ScN (rock salt): share of Sc replaced by Ti required for a given volume per atom

For ScN (rock salt), the volume per atom is to be brought to 10.417 Å³, within 0.100 Å³, by choice of share of Sc replaced by Ti. Each run is a calculation with PBE in VASP 6.6.1. Admissible settings: 0, 25, 50, 75 and 100 %. No intermediate values can be computed.

First run: 75 %, result 10.020 Å³. Since the value is below the target and one run gives no direction, the next run is at 100 %. The result is 9.591 Å³. A line through the last two points meets the target at about 52 %. The run at 50 %, the nearest setting, yields 10.470 Å³. This meets the target 10.417 Å³ within the tolerance. The search ends, having taken three runs.